Among 10 crystals with the spinel structure that contain sulfur, one with a formation energy of −1.6435 eV/atom, within 0.0500 eV/atom, is sought. Candidates are calculated one at a time with PBE in GPAW.

Earlier calculations give the volume per atom of each candidate:

```
candidate	volume per atom (Å³)
Cr2CuS4	17.10
In2FeS4	21.66
MnCr2S4	18.51
Mn2ZnS4	16.83
Lu2CdS4	24.55
ZnAl2S4	18.36
LiMn2S4	17.18
Co2CuS4	15.29
Cr2HgS4	19.72
CaLu2S4	26.10
```

Among crystals with the spinel structure that contain sulfur, a larger volume per atom mostly goes with lower values of formation energy, according to earlier results. The search uses this.

For ZnAl2S4, the first candidate, the formation energy is −1.0318 eV/atom. This is more than the target, which points toward a larger volume per atom. Lu2CdS4, with 24.55 Å³, gives −1.6554 eV/atom. This crystal is the one looked for, found after two runs.